Screening crystals that contain palladium for a chosen volume per atom

Among 10 crystals that contain palladium, I searched for one with a volume per atom within 0.5 Å³ of 17.1 Å³, calculating the candidates one at a time with PBEsol in CP2K 2026.2.

Below, each candidate is listed with its known mean atomic mass.

| candidate | mean atomic mass (u) |
|---|---|
| MnPd (CsCl type) | 80.7 |
| AuPdSn8 (C222) | 125.3 |
| AuPd2Sn (P4/mmm) | 132.1 |
| PdTe2 (CdI2 type) | 120.5 |
| NiPdSi2 (Pmc2_1) | 55.3 |
| ZnCu2Pd (Heusler) | 74.7 |
| PdPt3Si2Ge2 (Pm) | 111.6 |
| NiPdGe2 (Pmn2_1) | 77.6 |
| Al6Ni5Pd (C2/m) | 46.8 |
| Ti2PdPtSiGe (Pmm2) | 83.0 |

For crystals that contain palladium, earlier results indicate that a higher mean atomic mass mostly goes with a larger volume per atom, and I chose the candidates with this in mind. A first run for ZnCu2Pd gives 12.9 Å³. Since the result is too low, the next candidate has a higher mean atomic mass. I chose Ti2PdPtSiGe (83.0 u), which gives 17.0 Å³. This crystal meets the target of 17.1 Å³, and I ended the search here.